A screen of crystals that contain tellurium for a chosen maximum zone-centre phonon frequency without LO shift

The task is to find, among 14 crystals that contain tellurium, a crystal whose maximum zone-centre phonon frequency without LO shift is 117.58 cm⁻¹, within 10.00 cm⁻¹. Each candidate is calculated in turn with MACE-MPA-0 as implemented in MACE.

Each candidate's mean atomic mass is available beforehand and is shown below.

| candidate | mean atomic mass (u) |
|---|---|
| Ge4Te3Se (P4/mmm) | 94.04 |
| Zn3Te2Se (P-3m1) | 88.39 |
| Y2Te2O (P-6m2) | 89.80 |
| Cd3Ge3Te5S (Pmmm) | 102.10 |
| Mn2TeSe (R3m) | 79.11 |
| Mn6TeSe5 (R32) | 71.01 |
| CdPbTeSe (R3m) | 131.55 |
| ZnPb4Te5 (C2/m) | 153.22 |
| Sc2TeS2 (Immm) | 56.33 |
| Hg2Sn2Te3Se (P4/mmm) | 137.55 |
| Zn3CdTe2O2 (P-4m2) | 74.47 |
| Zn2CdTe2S (Cm) | 88.40 |
| RbSrLaTeO6 (F-43m) | 53.56 |
| Mg2Zn3CdTe6 (P3m1) | 93.56 |

In crystals that contain tellurium, as earlier results show, those with a higher mean atomic mass mostly have a lower maximum zone-centre phonon frequency without LO shift. The search is directed accordingly.

For Sc2TeS2, the first candidate, the maximum zone-centre phonon frequency without LO shift comes out as 274.59 cm⁻¹. This is too high, so a crystal with a higher mean atomic mass comes next: Zn3Te2Se, whose mean atomic mass is 88.39 u. It gives 134.92 cm⁻¹. The last two results define a straight line that reaches the target at a mean atomic mass of about 92.37 u. The nearest candidate still available is Mg2Zn3CdTe6, with 93.56 u, and its result is 263.91 cm⁻¹. The result for Mg2Zn3CdTe6 moved away from the target, against the rule of thumb, so the mean atomic mass is not all that counts. The search continues. Since the result is too high, the next candidate should have a higher mean atomic mass. We choose CdPbTeSe, with 131.55 u, and obtain 118.05 cm⁻¹. With this result, the crystal sought has been found, after four runs in total.